We determine the share of Au replaced by Pd at which Au (fcc) attains a density of 19.41 g/cm³ to within 0.30 g/cm³, using EAM in LAMMPS. Runs can be carried out only at 0, 12.5, 62.5, 75 and 100 %, with no intermediate settings.

Starting from 75 %, the calculation gives 14.03 g/cm³.

The value is too low. To learn which way to move, a second run at 100 % is made, giving 12.01 g/cm³.

Drawing a straight line through the last two results points to about 8 %. The run at 12.5 %, closest to this, gives 18.48 g/cm³.

The result moved toward the target without reaching it. A run further on, at 0 %, returns 19.26 g/cm³.

The result is close enough to the target of 19.41 g/cm³, so no further runs are needed.